At which pressure does the minimum optical phonon frequency of FePd (P4/mmm) come to 179.26 cm⁻¹, within 0.90 cm⁻¹? This is determined with PBEsol in VASP. Calculations are available for 0, 2.5, 5, 7.5 and 10 GPa only.

A first run at 0 GPa gives 174.94 cm⁻¹. Since the value at the extreme setting was already too low, the search is limited to the settings on one side. 5 GPa is tried next and gives 183.89 cm⁻¹. Linear estimation from the last two results gives about 2.4 GPa. At 2.5 GPa, the nearest setting available, 179.48 cm⁻¹ is obtained. With this, the tolerance is satisfied. In total, three runs were made.